**Determination of the share of As replaced by P at which Al4Ga2Sb3As3 (Pm) attains a specified effective electron mass**

The share of As replaced by P at which the effective electron mass of Al4Ga2Sb3As3 (Pm) reaches 0.096 mₑ, within 0.005 mₑ, is sought. It is determined by calculations with PBEsol in the unnamed plane-wave code. The available settings are restricted to 0, 33.3, 66.7 and 100 %.

A first calculation is made at 0 %, with the result 0.060 mₑ.

The first run was made at an extreme of the available settings, and the value obtained was too low. Only the settings on one side therefore remain, and 33.3 % is taken next. It gives 0.084 mₑ.

The direction is correct, but a larger step is needed. At 100 %, a value of 0.159 mₑ is found.

The results at 33.3 % and 100 % bracket the target. The next run, at 66.7 %, yields 0.107 mₑ.

The results for 33.3 % and 66.7 %, two adjacent settings, bracket the target of 0.096 mₑ, yet neither lies within the tolerance, so no setting can be given. Of the two, 66.7 % comes closest, with 0.107 mₑ. The target is reached at about 51 % when a straight line is drawn between the two results.

The following table lists every run mentioned in the preceding text, in the sequence in which the runs were made.

| share replaced (%) | electron mass (mₑ) |
|---|---|
| 0 | 0.060 |
| 33.3 | 0.084 |
| 100 | 0.159 |
| 66.7 | 0.107 |